At what biaxial strain in the (001) plane does the density of Ba2NbFeO6 (P4/mmm) reach 6.60 g/cm³, to within 0.01 g/cm³? In this example we answer that question with PBEsol calculations in VASP. We are limited to a fixed set of settings here, namely -0.75, 0, +0.75 and +1.5 %, so no other values can be chosen.

We begin at +0.75 %, which gives 6.50 g/cm³.
At the moment the value is too low. It helps to recall that stretching a crystal usually lowers its density. Following this, we choose −0.75 %, and the result is 6.60 g/cm³.
That is close enough to the target of 6.60 g/cm³, and we can stop.